### Finding a crystal with a given mean nearest-neighbour distance among crystals that contain hafnium

We seek a crystal among 12 crystals that contain hafnium with a mean nearest-neighbour distance of 2.0935 Å, within 0.0200 Å. The mean nearest-neighbour distance is computed for one candidate at a time. The calculations use PBE in SIESTA.

The mean atomic mass is known for all candidates. The table gives it.

```
candidate      structure  mean atomic mass (u)
HfNbGe2O6         P4/mmm                    51
HfMoO4                Pc                    56
Zr4HfS10            I4/m                    58
HfNF        half-Heusler                    70
HfSnO4              C2/m                    60
Hf2SiGeO8            I-4                    49
Hf3Mo3CN5           P2/m                    75
ZrHf5N8              I-4                    78
ZrHfNi6            P-6m2                    78
Hf2GeSn              R3m                   137
Hf3MoSi4              Pm                    93
Sr3HfTi2O9        P4/mmm                    45
```

Earlier results for crystals that contain hafnium show a pattern. Those with a higher mean atomic mass mostly have a larger mean nearest-neighbour distance. This guides the choice.

HfMoO4 is calculated first. Its mean nearest-neighbour distance is 2.0553 Å. The value is too low. We choose HfSnO4, whose mean atomic mass is higher, at 60 u. It returns 2.0796 Å. That is the crystal we wanted. The search took two runs.